# Screening crystals with the cubic Laves structure that contain cobalt for a chosen density of states near the Fermi level

The question in this part is which of 8 crystals with the cubic Laves structure that contain cobalt has a density of states near the Fermi level of 1.551 states/eV per atom, within 0.010 states/eV per atom, where the density of states near the Fermi level is calculated for one candidate at a time with WC in FLEUR. The crystal structures used here had already been relaxed with PBEsol before these calculations were carried out.

The table below lists the known mean atomic mass of all the candidates.

| candidate | mean atomic mass (u) |
|---|---|
| NbCo2 | 70.3 |
| Co2Mo | 71.3 |
| Co2W | 100.6 |
| ScCo2 | 54.3 |
| TiCo2 | 55.2 |
| HfCo2 | 98.8 |
| MnCo2 | 57.6 |
| TaCo2 | 99.6 |

Previous results for crystals with the cubic Laves structure that contain cobalt reveal a tendency for a higher mean atomic mass to accompany a higher density of states near the Fermi level, and the candidates were chosen with this in mind. I started with HfCo2, and its density of states near the Fermi level comes out as 1.330 states/eV per atom. This is too low, so the next candidate should have a higher mean atomic mass: Co2W, with a mean atomic mass of 100.6 u, which gives 1.645 states/eV per atom. Since the result is too high, I chose a crystal with a lower mean atomic mass next, namely TaCo2 (99.6 u), and it gives 1.542 states/eV per atom. Since this result lies within the tolerance, this crystal is the one being looked for, and the search was complete after three runs.